Screening crystals of three elements by density

The aim was to find, among 12 crystals of three elements, one whose density is 2.82 g/cm³ to within 0.10 g/cm³, calculating candidates one after another with PET-OMat-S+D3(BJ) in UPET 0.3.1. We already had the mean atomic mass of each candidate, listed here.

| candidate | mean atomic mass (u) |
|---|---|
| Cd2TeSe (I-42d) | 107.8 |
| LiGaCl4 (C2/m) | 36.4 |
| LaAlS3 (I-4m2) | 52.4 |
| Al8Se5S3 (Cm) | 44.2 |
| Zn6SeS5 (P-62m) | 52.6 |
| AlInP2 (P-4m2) | 50.9 |
| In5BiSb4 (R3m) | 127.0 |
| PtSn2Se6 (P-3m1) | 100.7 |
| Ga8Se5S3 (Pm) | 65.6 |
| Ga2InSb3 (P3m1) | 103.3 |
| Ga3InN4 (P-43m) | 47.5 |
| Cs3AuGe4 (Pmmn) | 110.8 |

In earlier results for crystals of three elements, the density was mostly higher where the mean atomic mass was higher. The search uses this as a guide.

Starting with AlInP2, we obtain 3.73 g/cm³. Too high, so a lower mean atomic mass was needed next. LiGaCl4, with a mean atomic mass of 36.4 u, yields 2.88 g/cm³. This is within the tolerance, so the crystal sought has been found after two runs.